Question: at which pressure does the change in volume per atom of ZnCd2Te3 (I-4m2) reach -5.52 %, within 0.30 %? We answer this with PBEsol calculations in GPAW. The list of possible settings is fixed: 1, 2, 3 and 4 GPa. Runs at other settings are not possible.

The first run, at 4 GPa, gives -7.21 %. Run one sat at the edge of the available settings. The value it gave was too low. So the search can only move one way from here. Next up is 2 GPa, which gives -3.98 %. A straight line through the last two runs reaches the target at about 3.0 GPa. The nearest available setting is 3 GPa, which gives -5.67 %. At 3 GPa, the result of -5.67 % is close enough to -5.52 %. We stop here after three runs.